The aim is to find the biaxial strain in the (0001) plane at which the strain normal to the plane of ZrSe2 (R-3m) reaches −0.7 %, within 0.1 %. This is determined by calculations with HSE06+D3 in VASP 6.6.1. The setting can take only the values -1.5, -0.75, +0.75 and +1.5 %, and no others are available for calculation.

The initial run is made at −1.5 % and gives 0.6 %. At this stage the result was too high. It is known that a crystal that is stretched in a plane usually gets thinner across it. Accordingly, the search moved to +0.75 %, where the calculated value was −0.4 %.

A straight line through the last two runs reaches the target at about +1.42 %. The nearest available setting, +1.5 %, gives −0.7 %. This result lies within the tolerance, and the search ended.

The runs described above are listed in the following table in the order in which they were carried out.

```json
[
  {"strain (%)": -1.5, "normal strain (%)": 0.6},
  {"strain (%)": 0.75, "normal strain (%)": -0.4},
  {"strain (%)": 1.5, "normal strain (%)": -0.7}
]
```